### Identifying one of the crystals that contain magnesium with a specified band gap

This entry records a search among 12 crystals that contain magnesium for one with a band gap of 6.20 eV, to within 0.20 eV. Candidates are calculated one after another using PBE+D3(BJ) in VASP.

For each candidate, the formation energy is available from earlier work and is summarised here.

| candidate | formation energy (eV/atom) |
|---|---|
| MgSiO3 (C2/c) | −2.90 |
| Mg3Au (P6_3/mmc) | −0.39 |
| NaMgF3 (cubic perovskite) | −3.26 |
| MgGeI2O2 (Pmm2) | −1.40 |
| Mg2CdSn3O6 (P4mm) | −1.53 |
| Mg2Br3Cl (P2/m) | −1.80 |
| MgGeO2 (P4mm) | −1.69 |
| MgSiI2O2 (Pmm2) | −1.61 |
| MgHg2SnO5 (P3m1) | −1.00 |
| MgF2 (rutile) | −3.59 |
| Mg3Sn5O8 (P4mm) | −1.71 |
| Mg3Zn2S5 (I4/mmm) | −1.20 |

For crystals that contain magnesium, previous results indicate that the band gap is mostly smaller when the formation energy is higher. This is used to order the candidates. The first calculation, for MgSiI2O2, yielded 0.00 eV. As the value is too low, the search moved to a lower formation energy, choosing MgF2 (−3.59 eV/atom). The calculation gave 7.00 eV. The straight line through the two latest results met the target at a formation energy of about −3.36 eV/atom, and NaMgF3, at −3.26 eV/atom, was the nearest candidate left. It gave 6.06 eV. The result matches the target of 6.20 eV, so this is the crystal that was looked for. The search took three runs.